Calculations with PET-OMAD-S, carried out in UPET, are used to find the pressure at which AlN (wurtzite) has a volume per atom of 10.38 Å³, to within 0.02 Å³. At settings other than 0, 1.5, 3, 4.5 and 6 GPa, no runs could be done.

The calculation at 0 GPa serves as a starting point and gives 10.47 Å³.

It is known that pressure lowers the volume per atom. With the current value too high, the search therefore moves to 1.5 GPa, where the result is 10.39 Å³.

This result is close enough to the target of 10.38 Å³, so the search stops here, after two runs in total.